We look for the biaxial strain in the (0001) plane that brings the density of ZrTiSe2S2 (P3m1) to 5.01 g/cm³. A deviation of 0.02 g/cm³ is allowed. The method is PBE+D3(BJ)-ATM, in the unnamed code. We can run the calculation at -4.5, -3, -1.5 and 0 % only.

The first run is at 0 %. It gives 4.66 g/cm³.
The current value is too low. Physics tells us that stretching a crystal usually lowers its density. This points to -1.5 %, which gives 4.76 g/cm³.
Draw a straight line through the last two results. It meets the target near -5.3 %. So the next run is at -4.5 %, which gives 5.00 g/cm³.
5.00 g/cm³ at -4.5 % meets the target. Done after three runs.